### Strain along [0001] under uniaxial stress as a route to a target uniaxial stress in CuAuSn2 (P-3m1)

Which strain along [0001] under uniaxial stress gives CuAuSn2 (P-3m1) a uniaxial stress of −5.1 GPa, within 0.4 GPa, is determined here by calculations with PBEsol in VASP. Runs could be performed at -3, -1.5, +1.5 and +3 % and at no other settings.

The search begins at +1.5 %, which gives 2.0 GPa. Here the value was too high, and more stretching needs more tensile stress. The next setting chosen on that basis was −1.5 %, giving −2.3 GPa. By a linear estimate from the last two runs, the target lies at about −3.5 %. At −3 %, the nearest setting available, the value is −5.1 GPa. Since this is within the tolerance of the target value, the search was complete after three runs.